Finding a crystal with a given mean nearest-neighbour distance among crystals of space group P-6

To find which of 8 crystals of space group P-6 reaches a mean nearest-neighbour distance of 2.072 Å within 0.030 Å, candidates are calculated in turn with PBE in SIESTA. The mean atomic mass of each candidate is known beforehand and appears in the table below.

| candidate | mean atomic mass (u) |
|---|---|
| Ba2CuS3 | 72.4 |
| TaNb2V3N6 | 50.3 |
| Ta5NbC6 | 89.1 |
| LiMgPt4 | 135.3 |
| CaHgGeSe3 | 91.7 |
| Nb3Al3N8 | 33.7 |
| CaCdGeSe3 | 77.0 |
| V3Al3N8 | 24.7 |

Earlier results for crystals of space group P-6 show that those with a higher mean atomic mass mostly have a larger mean nearest-neighbour distance. This trend guides the choice of the next candidate. For Ba2CuS3, the first candidate, the result is 2.498 Å. As the result exceeds the target, we turn to a crystal with a lower mean atomic mass, namely Nb3Al3N8 (33.7 u), which yields 1.887 Å. A straight line through the last two results puts the target at a mean atomic mass of about 45.4 u. Of the crystals left, TaNb2V3N6 comes nearest (50.3 u), and it gives 1.988 Å. In total the search used three runs. By the results obtained and the rule that steered the choice of candidates, the crystal being sought should have a mean atomic mass somewhere between 50.3 u and 72.4 u. Since none of the remaining candidates lies in this range, the search ends without finding one. Among the results, TaNb2V3N6 came closest with 1.988 Å.